### ZrMoN2 (P-3m1): Fermi velocity against biaxial strain in the (0001) plane

The Fermi velocity of ZrMoN2 (P-3m1) should come to 3.28 ×10⁵ m/s, within 0.01 ×10⁵ m/s. Runs with PBE in the unnamed plane-wave code search for the biaxial strain in the (0001) plane that gives it. Settings are limited to 0, +0.5, +1 and +1.5 %.

Starting at 0 % gives 3.34 ×10⁵ m/s. Because the first run already sits at the end of the available range and its result is too high, the search continues on the one remaining side with +0.5 %, which yields 3.28 ×10⁵ m/s. With this result inside the tolerance, the search is complete.